# The volume per atom of crystals of space group P2_1/m and the search for a match

Among 13 crystals of space group P2_1/m, we look for one with a volume per atom of 10.82 Å³, within 0.20 Å³. The volume per atom is calculated for one candidate at a time with PBEsol in VASP 6.6.1. The mean atomic mass of every candidate is already known and is listed in the table below.

```
candidate  mean atomic mass (u)
ZrNb                         92
HfNbO4                       56
In2O3                        56
Hf2N2O                       80
TiPt                        121
Ag2CO3                       46
HfTiSiGe                     82
Si2GeN4                      26
HfTaSi2                     104
Al2CuAu                      79
NiPdGe2                      78
Hf2GeN4                      69
Sc3GaN4                      33
```

Previous results for crystals of space group P2_1/m point to a pattern. Those with a higher mean atomic mass tend to have a larger volume per atom, and this pattern steers the search. First in line is Ag2CO3, with a result of 12.31 Å³. To bring the value down toward the target, we take Sc3GaN4, with a lower mean atomic mass of 33 u. Its result is 10.78 Å³. The target of 10.82 Å³ has now been reached closely enough, and this crystal ends the search after two runs.